Calculations with PBEsol+D3(BJ) in PySCF are used to search 8 crystals that contain selenium. The target is a minimum direct gap of 0.21 eV, with a tolerance of 0.05 eV. One candidate is calculated at a time. The geometries were not relaxed with the same method. They had been relaxed with PBE+D3(BJ) in advance.

Below, the candidates appear with their known mean atomic mass.

| candidate | structure | mean atomic mass (u) |
|---|---|---|
| Sn2SeS3 | Cm | 68.8 |
| SnSeS | P3m1 | 76.6 |
| Bi3SbTe4Se2 | Cm | 141.7 |
| SnSeS | P2/m | 76.6 |
| Al4SeS3 | P3m1 | 35.4 |
| Ga8Se5S3 | P3m1 | 65.6 |
| In8Se5S3 | P3m1 | 88.1 |
| ZnSe | P4/nmm | 72.2 |

The choice is guided by a trend. For crystals that contain selenium, those with a higher mean atomic mass mostly show a smaller minimum direct gap. First, Sn2SeS3 is calculated. Its minimum direct gap is 1.06 eV. This is too high. The next candidate should have a higher mean atomic mass. We take In8Se5S3, with a mean atomic mass of 88.1 u. It gives 0.22 eV. The search is complete after two runs. This is the crystal sought.